Screening crystals that contain lutetium by band gap

We search 11 crystals that contain lutetium for a band gap of 2.6 eV, within 0.1 eV. Each candidate is calculated in turn with PBEsol in VASP 6.6.1. The geometries used here come from a prior PBE relaxation.

Known values of the mean atomic mass for all candidates:

```
candidate           mean atomic mass (u)
LuGa3 (Cu3Au type)                    96
LuGa3O6 (R3)                          48
La4Lu2ScAlO12 (Cm)                    58
LuZrPt4 (C2/m)                       174
LuNi2B2C (I4/mmm)                     54
Lu4ZrSe4O4 (C2/m)                     90
LuScS3 (R-3c)                         63
LuVO4 (I4_1/amd)                      48
Lu4NbAlO10 (Cc)                       61
LuZrAu4 (C2/m)                       176
Lu2YN3 (Immm)                         80
```

The choice is guided by earlier results for crystals that contain lutetium. In these, the band gap is mostly smaller where the mean atomic mass is higher.

First candidate: LuNi2B2C. Result: 0.0 eV. Too low. Next is LuGa3O6, whose mean atomic mass is lower at 48 u. The result is 2.6 eV. This meets the target of 2.6 eV. The search ends here.